Finding the right minimum direct gap among crystals that contain molybdenum

Which of 13 crystals that contain molybdenum has a minimum direct gap of 0.938 eV, to within 0.030 eV? To find out, the minimum direct gap is calculated for one candidate at a time with rev-vdW-DF2 in Quantum ESPRESSO 7.5.

For each candidate, the volume per atom has already been calculated. Those values are as follows.

```
candidate  structure  volume per atom (Å³)
WMo3Se8        P-6m2                20.594
MoSiH4N2        Amm2                10.927
Mo4Se7S          R3m                20.274
MoCl6          Im-3m                34.424
WMo3Se8         Pmm2                20.589
W3MoS8         P-6m2                17.969
WMo3S8         P-6m2                17.980
Mo2Se3S         Imm2                19.904
Mo2Te3Se      Pmn2_1                24.412
Mo4Te7S           Pm                24.653
Mo2TeSe2S         Pm                21.109
WMoSe4         P-3m1                20.609
WMoSe4         P-6m2                20.527
```

Previous results for crystals that contain molybdenum suggest a useful rule: where the volume per atom is larger, the minimum direct gap is mostly smaller. The search makes use of this.

The search opens with WMo3Se8 (Pmm2), and the result is 1.111 eV.

Since the value is above the target, a crystal with a larger volume per atom comes next. Mo2Te3Se, whose volume per atom is 24.412 Å³, yields 0.813 eV.

A linear estimate from the two latest results places the target at about 22.808 Å³ in volume per atom. Mo2TeSe2S, at 21.109 Å³, is the closest remaining candidate, giving 0.928 eV.

This crystal is the one the search set out to find.